The question addressed here is at which biaxial strain in the (100) plane the band gap of LiAg7O4 (C2/m) reaches 0.348 eV, within 0.010 eV, and it is answered by PBE+D3(BJ) calculations in CP2K. Before these calculations were carried out, the crystal structures had been relaxed with a different method, PBEsol. Calculations are available only at -1.5, 0, +1.5 and +3 %, so the answer can be given only in terms of these settings.

Starting at 0 %, the first run returns 0.467 eV.

This is too high, and a single run does not show in which direction the setting should move, so a second run is made at +1.5 %, giving 0.345 eV.

With this value inside the tolerance, the search is complete, having taken two runs in total.